We seek the pressure at which InF3 (R-3c) has a lattice parameter a of 4.7691 Å. A deviation of 0.0200 Å is accepted. The lattice parameter a is calculated with r2SCAN, using VASP 6.6.1. Runs are possible at 0, 5, 10 and 15 GPa, and at no other setting.

The search starts at 0 GPa, which gives 5.2459 Å.

So far the result is too high. It is known that pressure usually shortens the lattice parameters. The search therefore moves to 5 GPa. The value there is 4.9311 Å.

The direction was correct, yet the target was not reached. We continue to 10 GPa. The result is 4.8280 Å.

Drawing a straight line through the last two points, we expect the target near 12.9 GPa. The run at 15 GPa, the nearest setting, gives 4.7724 Å.

The result is close enough to 4.7691 Å. The search is complete after four runs.